Search among crystals that contain phosphorus for a wanted minimum optical phonon frequency

The aim is to identify, among 9 crystals that contain phosphorus, one with a minimum optical phonon frequency of 78.7 cm⁻¹ (within 2.0 cm⁻¹), calculating candidates one after another with r2SCAN+D3(BJ) in GPAW 26.7.0.

The table that follows gives the mean atomic mass of each candidate, known in advance.

| candidate | mean atomic mass (u) |
|---|---|
| LiPSe2 (C2/m) | 48.96 |
| PI3 (P6_3) | 102.92 |
| GaTlAsP (Pmm2) | 95.00 |
| NaHgP (P6_3mc) | 84.85 |
| GaP (wurtzite) | 50.35 |
| AlPS4 (I222) | 31.03 |
| InP (wurtzite) | 72.90 |
| Al2AsP (R3m) | 39.96 |
| BPS4 (I222) | 28.34 |

Among crystals that contain phosphorus, a higher mean atomic mass has mostly gone with a lower minimum optical phonon frequency in earlier results, and the choice of candidates follows this trend.

For Al2AsP, the first candidate, the result is 94.8 cm⁻¹. As the value is above the target, GaP is chosen next for its higher mean atomic mass of 50.35 u, and it gives 79.1 cm⁻¹. This crystal is therefore the one sought, and the search ends here.